At which biaxial strain in the (0001) plane does Sr2CaO3 (P-3m1) have a mean nearest-neighbour distance of 2.5433 Å? Tolerance 0.0030 Å. Runs use PBE in VASP 6.6.1. We can compute at -2.4, -1.2, 0, +1.2 and +2.4 % and at no other settings.

First calculation at 0 % gives 2.5285 Å. +1.2 % is next, because stretching a crystal usually moves its atoms apart and the value so far is too low. It gives 2.5433 Å. This meets the target of 2.5433 Å. Done after two runs.